# Search over pressure for a given density of Rb2S (antifluorite)

The question addressed here is at which pressure the density of Rb2S (antifluorite) comes to 3.24 g/cm³, allowing a deviation of 0.04 g/cm³. Calculations with PBE, run in Quantum ESPRESSO, are used to answer it. The settings available for runs are 0, 1.5, 3 and 6 GPa, and each run uses exactly one of them.

At 0 GPa, the starting point, the calculation yields 2.84 g/cm³. The result up to here was too low. Given that pressure raises the density, the appropriate next setting was 1.5 GPa, and it gave 3.07 g/cm³. A linear estimate from the last two runs places the target near 2.6 GPa, so the next run is made at the nearest available setting, 3 GPa. It yields 3.25 g/cm³. As this lies within the tolerance of the target, the search ended at this point.

The following table records each of the runs described above, kept in the order in which they were made.

```
pressure (GPa)  density (g/cm³)
0                          2.84
1.5                        3.07
3                          3.25
```